Searching crystals that contain tin for a target maximum zone-centre phonon frequency without LO shift

The aim here is to find, among 9 crystals that contain tin, one with a maximum zone-centre phonon frequency without LO shift of 756.7 cm⁻¹ to within 20.0 cm⁻¹. Each candidate gets its own MACE-MPA-0+D3(BJ) calculation in MACE 0.3.16, one after the other.

From previous calculations we know the bulk modulus for every candidate. Here they are:

| candidate | structure | bulk modulus (GPa) |
|---|---|---|
| ZrSnSe2S2 | Pm | 40.4 |
| BeSnAs2 | R3m | 70.5 |
| ZnSnO3 | C2/m | 127.5 |
| CdGe2SnO7 | C2 | 124.9 |
| Sn5Se2S8 | P3m1 | 38.0 |
| Ge3Sn3N8 | Imm2 | 202.2 |
| BaSnO3 | cubic perovskite | 140.5 |
| Sn5SeS9 | P3m1 | 40.6 |
| Mg4ZrSnO8 | P2/m | 142.3 |

In earlier results for crystals that contain tin, those with a higher bulk modulus have tended to show a higher maximum zone-centre phonon frequency without LO shift, and we use that to choose the next candidate.

Our first calculation, for BeSnAs2, gives 424.7 cm⁻¹. That is too low, so we moved to a crystal with a higher bulk modulus: Mg4ZrSnO8, at 142.3 GPa. It gives 682.0 cm⁻¹. The result is below the target, so the next pick has a higher bulk modulus. That is Ge3Sn3N8, with 202.2 GPa, and it gives 755.2 cm⁻¹. With that, we have found the crystal we wanted, and no further candidates need checking.